The task is to find, among 12 crystals of three elements, a crystal with an effective hole mass of 0.32 mₑ, within 0.03 mₑ. Each candidate is calculated in turn with PBEsol in GPAW. For each candidate, the minimum direct gap is known from earlier calculations and appears below.

| candidate | minimum direct gap (eV) |
|---|---|
| Mg5Te4Se (I-4) | 2.295 |
| ZnPb2Se3 (P3m1) | 1.241 |
| CsTlCl3 (Fm-3m) | 1.357 |
| AlIn2N3 (R3) | 0.625 |
| RuAsP (Pmn2_1) | 0.844 |
| HfTiO4 (R-3m) | 1.829 |
| ScAgS2 (R-3m) | 1.562 |
| SnSiO4 (P321) | 2.264 |
| Zn3CdS4 (Amm2) | 1.756 |
| CaLiSb (P4/nmm) | 0.788 |
| Cd4Se3S (P-43m) | 0.584 |
| BaSeS3 (P2_1/m) | 0.800 |

Earlier results give us a hint for crystals of three elements. Those whose minimum direct gap is larger mostly have an effective hole mass that is larger, so we pick candidates with that in mind.

The search begins with Cd4Se3S, which gives 0.16 mₑ. We need to go up, so we try a larger minimum direct gap: RuAsP at 0.844 eV, which gives 0.92 mₑ. A straight line through the last two results puts the target at a minimum direct gap of about 0.639 eV. Of the crystals left, AlIn2N3 comes nearest, at 0.625 eV, and gives 0.30 mₑ. That meets the target of 0.32 mₑ, and this crystal is the one we were after.